We sought the strain along [010] under uniaxial stress at which the transverse strain of Bi3Se4Br (C2/m) reached 0.22 % to within 0.05 %, using PBEsol calculations in VASP. Runs were possible only at -1.6, -0.8, +0.8 and +1.6 %.

A first run at +1.6 % gave -0.47 %. Because a crystal that is stretched in one direction usually shrinks across it, and the value so far was too low, we moved to -0.8 %. It gave 0.24 %.

The value was within the tolerance, which ended the search. By interpolation, the setting for exactly 0.22 % was about -0.732 %.